Screening crystals that contain boron by density of states near the Fermi level

The task is to find, among 10 crystals that contain boron, one with a density of states near the Fermi level of 0.23 states/eV per atom within 0.01 states/eV per atom. Candidates are calculated one after another using vdW-DF3-opt2 in Quantum ESPRESSO 7.5. The mean atomic mass needs no calculation, as it is known for all candidates. It is shown in the table below.

| candidate | structure | mean atomic mass (u) |
|---|---|---|
| BP | NiAs type | 20.89 |
| MgB2 | P6/mmm | 15.31 |
| VB | Cmcm | 30.88 |
| V3B2 | P4/mbm | 34.89 |
| MoB2 | I4_1/amd | 39.19 |
| NbB2 | I4_1/amd | 38.18 |
| TaB2 | I4_1/amd | 67.52 |
| MoB | Cmcm | 53.38 |
| BP | rock salt | 20.89 |
| AlB2 | P6/mmm | 16.20 |

Earlier results for crystals that contain boron show that those with a higher mean atomic mass mostly have a higher density of states near the Fermi level, and we use this to guide the choice.

1. The search begins with VB, for which the result is 0.31 states/eV per atom.
2. This is too high, so the next candidate should have a lower mean atomic mass: MgB2, with 15.31 u. It gives 0.23 states/eV per atom.

That is within the tolerance, so the search ends here after two runs.